Tuning the minimum direct gap of Ga6Te3Se2S (single layer) through the strain along a shortest lattice vector under uniaxial stress

To find the strain along a shortest lattice vector under uniaxial stress at which Ga6Te3Se2S (single layer) attains a minimum direct gap of 1.390 eV, within 0.030 eV, we performed a series of r2SCAN calculations with the unnamed code. Since runs are possible only at 0, +1.5, +3 and +6 %, the answer is restricted to these values.

The search started from +1.5 %, which gives a value of 1.541 eV.

Being too high, this result called for a second run to establish the direction of change. At 0 %, we obtain 1.621 eV.

From a linear estimate through the previous two runs, the target should lie at about +4.3 %. The closest setting that can be used is +3 %, and it gives 1.462 eV.

The last step moved the value in the right direction but not far enough, so we continued to +6 %, which gives 1.308 eV.

Between the neighbouring settings +3 % and +6 % the result passes the target of 1.390 eV, yet neither setting gives a value within the tolerance, so the search concluded without a match. The nearer result belongs to +3 % (1.462 eV), and interpolating linearly suggests the target would be met at about +4.4 %.